At which strain along [1-100] under uniaxial stress does LuScO3 (P3m1) reach a mean nearest-neighbour distance of 2.1460 Å, within 0.0020 Å? We settle this with PET-OMat-S calculations done in UPET. The available settings are -3, -2, -1 and 0 %, and any answer must come from this list.

A first run at 0 % yields 2.1585 Å. Our current value was too high. Physics helps here: stretching a crystal usually moves its atoms apart. That fixes the side of the next setting, −2 %, and the run there gave 2.1421 Å. The target is now bracketed by −2 % and 0 %. A run at −1 %, in between, gives 2.1507 Å. Settings −2 % and −1 % sit next to each other and their results enclose the target of 2.1460 Å. Neither is close enough to count. The nearer one is −2 %, which gave 2.1421 Å. Drawing a straight line between the two results, the target would be met at roughly −1.5 %.

All runs mentioned above appear in the table below, in the same order in which they were made.

| strain (%) | mean nearest-neighbour distance (Å) |
|---|---|
| 0 | 2.1585 |
| −2 | 2.1421 |
| −1 | 2.1507 |